## Search over biaxial strain in the (110) plane for a target density in CuBiSeO (P4/nmm)

Sought here is the biaxial strain in the (110) plane that gives CuBiSeO (P4/nmm) a density of 9.33 g/cm³ within 0.02 g/cm³. The values come from PBEsol in VASP. At settings other than -3, -2, -1 and 0 %, no runs can be done.

At 0 %, the first run gives 9.03 g/cm³. The value so far is too low. Since stretching a crystal usually lowers its density, the next run moves to -1 %, which gives 9.14 g/cm³.

By a linear estimate, the target lies at about -2.7 %. Running at the nearest setting, -3 %, yields 9.34 g/cm³. This falls within the tolerance, so the search for 9.33 g/cm³ ends with three runs.